This section shows how the biaxial strain in the (0001) plane needed for a volume per atom of 24.352 Å³ in MgZnSe2 (P3m1) can be found by calculation. We accept a deviation of 0.040 Å³ and use PBEsol+D3 in SIESTA. In the present case, a calculation can be run at -1, 0, +1 and +2 % only.

We begin at 0 % and obtain 24.102 Å³. Our result is too low, and we use what is known to decide the next step. As stretching a crystal usually gives it more volume, the appropriate setting is +1 %. With it we obtain 24.350 Å³. With this result the target is met within the tolerance. In total the search required two runs.